The aim here is to find the biaxial strain in the (10-10) plane at which the volume per atom of GaIn3O6 (R3) reaches 12.48 Å³ within 0.02 Å³, using CHGNet 0.3.0 calculations in the chgnet package. Runs are available at -1.6, -0.8, 0, +0.8 and +1.6 % and at no other settings, which means the setting in question can only be one of these.

The search begins at 0 %, where the result is 12.38 Å³. It is known that stretching a crystal usually gives it more volume. With the current value too low, this pointed the search toward +0.8 %, and the run there gave 12.47 Å³. This lies within the tolerance, so the search ends here after two runs.